### Screening crystals of four elements by effective hole mass

Which of 16 crystals of four elements has an effective hole mass of 1.31 mₑ, within 0.08 mₑ? The effective hole mass was calculated with r2SCAN in GPAW, one candidate at a time.

Earlier calculations give the following values of minimum direct gap for the candidates.

| candidate | structure | minimum direct gap (eV) |
|---|---|---|
| YSc3Al2N6 | Cm | 3.1 |
| BaSrTi2O6 | Pmm2 | 2.5 |
| AlGaInN3 | Imm2 | 1.6 |
| ZnCd6Te6Se | Cm | 1.1 |
| AgCNO | R3m | 2.2 |
| Si2Sn2SO7 | Cm | 1.6 |
| Pb4Te2SeS | Pmm2 | 0.7 |
| MgZn3Se2S2 | Cmm2 | 2.4 |
| AlIn2SbP2 | I-4m2 | 0.8 |
| Cd4TeSe2S | Pmm2 | 0.8 |
| SiGeSn2O8 | Cmm2 | 2.3 |
| Al2Ga2InAs5 | Cm | 1.3 |
| Sr4ZrTi3O12 | Pmmm | 2.6 |
| Sc2AlBN4 | Pm | 0.8 |
| CsKH2F4 | I422 | 7.3 |
| AlGaIn6Te8 | Amm2 | 0.4 |

Within crystals of four elements, the minimum direct gap and the effective hole mass have mostly risen together in earlier results: a larger minimum direct gap, a larger effective hole mass. That helps decide where to look.

The search begins with AlGaIn6Te8, which gives 0.37 mₑ. The result lies below the target. We therefore moved to a larger minimum direct gap and tried AgCNO (2.2 eV), which gives 1.25 mₑ. The search is finished: this is the crystal that was sought, found after two runs.